Finding a crystal with a set band gap among crystals that contain indium

This search runs through 8 crystals that contain indium one by one. It stops at a band gap of 0.334 eV, within 0.040 eV. All calculations use PBEsol in the unnamed plane-wave code.

Earlier calculations give the formation energy of each candidate:

```
candidate    structure  formation energy (eV/atom)
AlGa3InBP6          P1                     -0.3224
In2Ni3Au        P6/mmm                     -0.0372
In2CuSbSe2       I-4m2                     -0.2417
ZrInNi2       P6_3/mmc                     -0.4346
Zn3GaInO6          R3m                     -1.6179
In2CuAu3          P4mm                     -0.1056
AlGaInAs3       C222_1                     -0.2997
AlGa2In3As6         P1                     -0.2633
```

The choice is guided by earlier results for crystals that contain indium. There, a higher formation energy usually means a smaller band gap.

AlGaInAs3 is calculated first. It gives 0.517 eV. Too high. In2CuAu3, with a higher formation energy of -0.1056 eV/atom, comes next. It yields 0.000 eV. Linear estimate for the formation energy: about -0.2310 eV/atom. Nearest remaining candidate: In2CuSbSe2, at -0.2417 eV/atom. Result: 0.000 eV. The result falls short of the target. So the search moves to a lower formation energy, picking AlGa2In3As6 (-0.2633 eV/atom). The result is 0.159 eV. The search is complete, with four runs made in total. It did not find the wanted crystal. Its formation energy should be between -0.2997 eV/atom and -0.2633 eV/atom, judging by the results and the search rule. The untried candidates all lie outside that range. AlGa2In3As6's result of 0.159 eV was the closest.